# Finding the biaxial strain in the (001) plane at which TiPdSi2 (Pmc2_1) reaches a target volume per atom

For TiPdSi2 (Pmc2_1), we look for the biaxial strain in the (001) plane that brings the volume per atom to 15.11 Å³, within 0.02 Å³. The runs are done with PET-OMat-S in UPET 0.3.1. Runs can only be done at -1.5, 0, +1.5 and +3 %. Nothing in between is available.

We start at +3 % and obtain 15.22 Å³. We know that stretching a crystal usually gives it more volume. With the value so far too high, the next setting to try is +1.5 %. It gives 15.11 Å³. That is close enough to the target of 15.11 Å³, so the search stops here after two runs.